This search asks which of 12 crystals of space group Pm reaches an effective hole mass of 0.16 mₑ, within 0.03 mₑ. We use LDA in GPAW 26.7.0 and calculate one candidate at a time. Keep in mind that a different method, PBE+D3(BJ), was used to relax the crystal structures before these calculations were done. Earlier calculations already give the band gap of each candidate, as listed in the following table.

```
candidate      band gap (eV)
Sb8Se5S7               0.808
Bi4Se3SCl4             1.537
Hf4SeS7                0.609
Mo4TeSeS6              0.433
Sb4Te3Se3              0.502
W2Mo2Se5S3             0.674
Bi4SeS3Cl4             1.547
LuNbP2I2               0.977
ScBi2SbTe4Se2          0.532
Sb8Te4SeS7             0.421
PtSnSeS3               0.374
Bi4Sb4Te6SeS5          0.345
```

For crystals of space group Pm, earlier results show that the band gap and the effective hole mass mostly rise together, so that a larger band gap goes with a larger effective hole mass. We used this trend to pick the next candidate. The first candidate is Sb8Se5S7, and its effective hole mass comes out as 0.64 mₑ. Since we are above the target, we look for a smaller band gap. For ScBi2SbTe4Se2 it is 0.532 eV, and the result is 0.17 mₑ. This crystal fulfils the target of 0.16 mₑ. It is the one we were looking for, found after two runs.